Crystals of space group P3 screened by band gap

Goal: a band gap of 3.806 eV, with a tolerance of 0.200 eV. Candidates: 12 crystals of space group P3. Method: r2SCAN in VASP, one crystal per run. Known from earlier calculations, the volume per atom values of the candidates are as follows.

```
candidate        volume per atom (Å³)
Tl2SnBiAsS6                     27.17
HfSi2GeO8                       18.61
Ta4NbVN6                        11.08
Ta2RuN3                         11.30
ZrSi2GeO8                       18.69
La6Ag2SiGeS14                   23.21
HfSi2PbO8                       20.89
TiSi2GeO8                       17.70
Sc3Al3GaIn4BN12                 12.63
Ta3V3C2N                        12.21
Ta2NbN3                         11.43
HfTiSi2O8                       21.19
```

In earlier results on crystals of space group P3, volumes per atom and band gaps mostly rise together: a larger volume per atom, a larger band gap. That guides the choice. The first candidate is HfSi2GeO8. Its band gap comes out as 5.224 eV. To bring the value down, the next candidate has a smaller volume per atom: TiSi2GeO8 (17.70 Å³). It returns 4.816 eV. The last result is above the target, so the search moves to a smaller volume per atom. Sc3Al3GaIn4BN12, with 12.63 Å³, gives 1.667 eV. The search ends without a match. Judging by the results so far and the rule behind the search, the wanted crystal should have a volume per atom between 12.63 Å³ and 17.70 Å³. None of the untried candidates falls in that range. The closest result was that of TiSi2GeO8, at 4.816 eV.